We want the volume per atom of SiGe (zinc blende) to come to 24.72 Å³, give or take 0.07 Å³, by changing the share of Si replaced by Ta. Each run is a calculation with PET-OMat-S in UPET. Only the following settings are available for runs: 0, 25, 50, 75 and 100 %.

The first run, at 0 %, gives 21.95 Å³. An initial calculation at the limit of the range gave a value below the target. Only settings in one direction are therefore left, and 50 % follows with 23.35 Å³. Drawing a straight line through the last two results, we expect the target near 99 %. We run at 100 %, the closest setting available, and obtain 24.94 Å³. The target lies between the results at 50 % and 100 %, so we try 75 %, which lies between them. It gives 24.57 Å³. The available settings 75 % and 100 % are neighbours, and the target of 24.72 Å³ lies between their results, yet neither result is within the tolerance. The closest of the two is 75 %, with 24.57 Å³. A straight line between the two results reaches the target at about 85 %.